This section searches 8 crystals of the Cu3Au type for one with a mean nearest-neighbour distance of 3.4618 Å to within 0.0300 Å, calculating the mean nearest-neighbour distance of each candidate in turn with revTPSS in VASP.

The mean atomic mass of each candidate is already known:

```
candidate  mean atomic mass (u)
YSn3                     111.26
Fe3Ge                     60.04
GaPt3                    163.74
TiAl3                     32.20
Ni3Si                     51.04
CaPb3                    165.42
Fe3Sn                     71.56
Fe3Si                     48.91
```

Trend for crystals of the Cu3Au type from earlier results: higher mean atomic mass, mostly larger mean nearest-neighbour distance. The search follows this trend.

1. First, Fe3Ge is calculated, giving 2.5356 Å.
2. Below target, so the next choice is GaPt3, with a higher mean atomic mass of 163.74 u. It yields 2.7496 Å.
3. Too low. Moving to a higher mean atomic mass, CaPb3 (165.42 u) is calculated next and gives 3.4583 Å.

This crystal satisfies the tolerance for the target value 3.4618 Å, which ends the search after three runs.